To locate the biaxial strain in the (001) plane giving a density of 1.767 g/cm³ (within 0.007 g/cm³) for Li4NF (I4_1/a), a series of PBEsol calculations was run in VASP. The grid of settings comprised -2.4, -1.2, 0, +1.2 and +2.4 % only.

A first calculation was made at 0 % and gave 1.753 g/cm³.

Because stretching a crystal usually lowers its density, and the result up to that point was too low, -2.4 % was chosen next. It gave 1.823 g/cm³.

Since the results at -2.4 % and 0 % bracketed the target, -1.2 % was chosen next and gave 1.788 g/cm³.

No setting met the tolerance. The target of 1.767 g/cm³ lay between the results for -1.2 % and 0 %, which are neighbouring settings, but neither result was close enough. The closer one was 0 %, with 1.753 g/cm³. Linear interpolation between the two results placed the target at about -0.5 %.